The question was at which biaxial strain in the (001) plane the volume per atom of CoPtSi2 (Pmc2_1) reached 13.267 Å³, within 0.020 Å³. We answered it with PBEsol calculations in GPAW. The available settings were 0, +0.75, +1.5 and +2.25 %. No others could be used.

The search began at +1.5 %, which gave 13.382 Å³.

The current value was too high. The next step followed from the fact that stretching a crystal usually gives it more volume. We chose +0.75 %. It gave 13.255 Å³. That met the tolerance. The search was over after two runs.